**How shear strain between [100] and [001] controls the band gap of Al4SeC2S (I-4)**

Goal of this search: a band gap of 1.327 eV for Al4SeC2S (I-4), with a tolerance of 0.009 eV. The setting varied is shear strain between [100] and [001]. Calculations use PBEsol in the unnamed plane-wave code. For this search, the available settings are 0, +1.8, +3.6 and +5.4 %. Values in between cannot be calculated.

At 0 %, the first run gives 1.359 eV. At the end of the range, the first run gave a value that is too high. That leaves settings on one side only. Next is +1.8 %, which gives 1.324 eV. The result matches 1.327 eV within the tolerance. We stop here.